**Using the shear strain between [001] and [010] to bring the mean nearest-neighbour distance of MoAs2 (C2/m) to a wanted value**

The task in this exercise is to find the shear strain between [001] and [010] that brings the mean nearest-neighbour distance of MoAs2 (C2/m) to 2.5155 Å, to within 0.0006 Å, using LDA as implemented in CP2K. Calculations are available only at the following settings: 0, +1.8, +3.6 and +5.4 %.

To start, we try 0 %, which gives 2.5170 Å. Here the first result is too high, and it came from an extreme setting. That leaves settings on one side only. Taking +3.6 % next, we obtain 2.5101 Å.

The results at 0 % and +3.6 % bracket the target. At +1.8 %, in between, we obtain 2.5138 Å. No setting meets the target of 2.5155 Å. Its value falls between the results for 0 % and +1.8 %, which are neighbours, but both miss it. Of the two, 0 % comes closest at 2.5170 Å, and linear interpolation places the target at about +0.8 %.

Gathered in one place, the runs of this exercise are listed below in the sequence in which they were made.

| strain (%) | mean nearest-neighbour distance (Å) |
|---|---|
| 0 | 2.5170 |
| 3.6 | 2.5101 |
| 1.8 | 2.5138 |